So here's the problem: of 11 point defects in crystals that contain aluminium, which one has a maximum gap near the Fermi level of 2.046 eV, to within 0.100 eV? We'll compute the maximum gap near the Fermi level one candidate at a time, with PBE in VASP 6.6.1. We can start from what earlier calculations tell us, namely the distance to the site's neighbours of each candidate:

| candidate | crystal structure | defect | mean distance to neighbours (Å) |
|---|---|---|---|
| AlN | P6_3/mmc | O-doped, cell of 32 atoms | 2.0492 |
| AlInSbAs | R3m | Pb-doped, cell of 28 atoms | 2.8713 |
| Na2AlInSi4O12 | C2 | Li-doped, cell of 40 atoms | 2.3520 |
| Al3GaO6 | R-3 | Pb-doped, cell of 40 atoms | 2.2657 |
| Ba2TaAlO6 | P4/mmm | Si-doped, cell of 40 atoms | 1.8778 |
| AlInAsP | Pmm2 | 25% S, −1.5% biaxial strain in the (001) plane | 2.5568 |
| Al2SbAs | R3m | Te-doped, cell of 28 atoms | 2.7383 |
| Al5SbAs3P | R3m | Se-doped, cell of 40 atoms | 2.5871 |
| ScAlGaN3 | P3m1 | Mg-doped, cell of 24 atoms | 2.2048 |
| AlInP2 | P-4m2 | Si-doped, cell of 32 atoms | 2.3290 |
| Al5GaAs6 | Pmm2 | 4.17% Se | 2.5891 |

Earlier results for point defects in crystals that contain aluminium show that those with a larger distance to the site's neighbours mostly have a smaller maximum gap near the Fermi level. That gives us a way to choose the next candidate.

Let's begin with O-doped AlN. Its maximum gap near the Fermi level is 2.999 eV.

The result is above the target, so we pick a crystal with a larger distance to the site's neighbours, namely Pb-doped Al3GaO6 at 2.2657 Å, and get 2.061 eV.

That is within the tolerance, so this crystal is the one we were looking for, found after two runs.